I look among 11 crystals that contain chlorine for one with a minimum direct gap of 1.7 eV, to within 0.1 eV. Each candidate is calculated in turn with HSE06@PBE in GPAW. Before these calculations I had relaxed all crystal structures with r2SCAN.

The mean atomic mass is already known for every candidate:

```
candidate     structure  mean atomic mass (u)
K2PtCl6           Fm-3m                    54
Cs2Sn2Br3Cl3       Pmm2                    85
Cd2Ge2N3Cl3          R3                    52
KAs4ClO6         P6/mmm                    39
NaCl          rock salt                    29
Cs2SnCl6          Fm-3m                    66
Cs2TeCl6          Fm-3m                    67
Ba2TlPCl2         P-6m2                    97
NaAgCl2            P3m1                    50
Cs6S2ICl          P-6m2                   102
InCl               Cmcm                    75
```

My choice follows earlier results for crystals that contain chlorine, in which a higher mean atomic mass mostly came with a smaller minimum direct gap. For KAs4ClO6, the first candidate, the minimum direct gap is 4.7 eV. Too high, so next a crystal with a higher mean atomic mass: Cs2Sn2Br3Cl3, at 85 u. It gives 1.3 eV. A straight line through the last two results puts the target at a mean atomic mass of about 80 u. Of the candidates left, InCl is nearest (75 u), and it gives 1.8 eV. This crystal meets the target of 1.7 eV, and the search is over.